**Dependence of the mean nearest-neighbour distance of Sb2TeSe2 (R3m) on the shear strain between [11-20] and [1-100]**

The question here is which shear strain between [11-20] and [1-100] gives Sb2TeSe2 (R3m) a mean nearest-neighbour distance of 2.928 Å, within 0.001 Å. It is answered by a series of rev-vdW-DF2 calculations in VASP. Calculations are available only at the settings 0, +0.75, +1.5 and +2.25 %.

The first run, at 0 %, gives 2.931 Å. First run: extreme setting, value too high. Only the settings on one side remain, so +1.5 % comes next. Result: 2.924 Å. The last two results, joined by a straight line, point to about +0.64 %. Since the nearest available setting is +0.75 %, the next run is made there. It gives 2.928 Å. This is close enough to the target of 2.928 Å, and the search stops.